**Search among single layers for a given ionisation energy**

Which of 12 single layers has an ionisation energy of 6.601 eV within 0.040 eV? Ionisation energy is calculated one candidate at a time with HSE06+D3(BJ) in VASP 6.6.1. Prior structure relaxation: PBEsol. Known band gaps of the candidates, taken from earlier calculations, are listed below.

```
candidate	band gap (eV)
BiAsN2F2	3.50
Al4Te2SeS	2.47
BiSbN2F2	2.88
BiSb5Se9	1.02
PbBi2Se4	1.31
Bi3SbTe6	1.30
CdBi2Se4	1.41
Al3GaTe2SeS	2.51
SrBi2Se4	1.84
Bi2Sb4Se9	1.07
Al2SeS	2.83
Bi2Se3	1.49
```

In earlier results for single layers, band gaps and ionisation energies mostly rise together: a larger band gap usually means a higher ionisation energy. This guides the choice.

Starting with PbBi2Se4: ionisation energy 6.203 eV.

Below the target, so a larger band gap is tried next. SrBi2Se4, at 1.84 eV, gives 6.587 eV.

This crystal is the one looked for, and the search ends here.